The task is to determine the biaxial strain in the (110) plane that brings the in-plane stress of TlCl (rock salt) to 0.76 GPa within 0.08 GPa. All runs use PBEsol in SIESTA. The set of permitted settings is -2, -1, +1 and +2 %. Runs outside this set are not possible.

A first calculation at +1 % returns 0.39 GPa. The current value is too low. Since more stretching needs more tensile stress, the next run uses +2 %. It gives 0.73 GPa. This satisfies the tolerance, so no further runs are needed. Total: two runs.